## Screening films that contain chlorine by electron affinity

Among 10 films that contain chlorine, which has an electron affinity of 4.09 eV? We accept a deviation of 0.10 eV. The electron affinity comes from r2SCAN calculations in GPAW 26.7.0, one candidate at a time. Before these calculations, each structure was relaxed with PBE.

Earlier calculations give the band gap of each candidate:

```
candidate       crystal structure                               film  band gap (eV)
Cd2AsCl(11-20)               P3m1                              4.5 Å           2.07
CuCl(10-10)              wurtzite                             16.6 Å           1.18
LiCuCl2(11-20)               P3m1                              7.8 Å           2.76
ScH2Cl(11-20)              P6/mmm                              7.1 Å           1.51
Ge4Cl(0001)                     –  13 Å, H-capped, Cl at the surface           0.33
Rb5H4Cl(001)               I4/mmm                             12.4 Å           3.22
NaCl(110)               rock salt                              6.0 Å           4.82
CuAgCl2(11-20)               P3m1                              7.9 Å           1.63
Li2ICl(11-20)                R-3m                             10.0 Å           4.24
GaCuPCl(11-20)                R3m                              7.7 Å           2.06
```

A guide for films that contain chlorine: when the band gap is larger, the electron affinity is mostly smaller. Earlier results show this.

Rb5H4Cl(001) is tried first. Its electron affinity is 0.55 eV.

That is too low. So we take a crystal with a smaller band gap: Ge4Cl(0001), at 0.33 eV. It gives 5.79 eV.

A straight line through the last two results puts the target at a band gap of about 1.27 eV. The closest remaining candidate is CuCl(10-10), at 1.18 eV. It gives 4.12 eV.

The target was 4.09 eV, and this crystal meets it. We stop after three runs.